The aim here is to find the pressure at which Mg4CBr4 (I4/mmm) attains a volume per atom of 19.0 Å³, to within 0.1 Å³. The answer comes from calculations with r2SCAN, run in VASP. Within this study, a crystal can be computed at 0, 1.5, 3 and 6 GPa only.

The first run, at 6 GPa, gives 18.2 Å³. It is well established that pressure lowers the volume per atom. As the current result was too low, the setting 1.5 GPa was the sensible next choice, and it returned 19.4 Å³.

A straight line through the previous two results meets the target at approximately 3.0 GPa. Running at the nearest available setting, 3 GPa, gives 19.0 Å³. The value is acceptably close to 19.0 Å³, and no further runs are required.